The task: find one of 11 crystals of space group R3m whose band gap is 1.9 eV, within 0.1 eV. We calculate candidates one by one with r2SCAN+rVV10 in VASP 6.6.1. All structures are first relaxed with PBEsol. Only then do we compute the values. We already know the mean atomic mass for each candidate:

| candidate | mean atomic mass (u) |
|---|---|
| TaWCN | 98 |
| AlBN2 | 16 |
| BiFeO3 | 63 |
| Cd3Hg4Se3S4 | 107 |
| VWCN | 65 |
| Al3In2N5 | 38 |
| CdZnS2 | 60 |
| ZnAlInO4 | 39 |
| Ga3BAs4 | 65 |
| Li2Mg2PN | 18 |
| Ga4InBi3P2 | 108 |

The choice follows a trend from earlier results for crystals of space group R3m: a higher mean atomic mass mostly comes with a smaller band gap. Candidate one is Ga4InBi3P2. The calculation gives 0.0 eV. We need a higher value, so we move to a lower mean atomic mass. CdZnS2 has 60 u and gives 1.8 eV. So this crystal is the one we want. The search ends.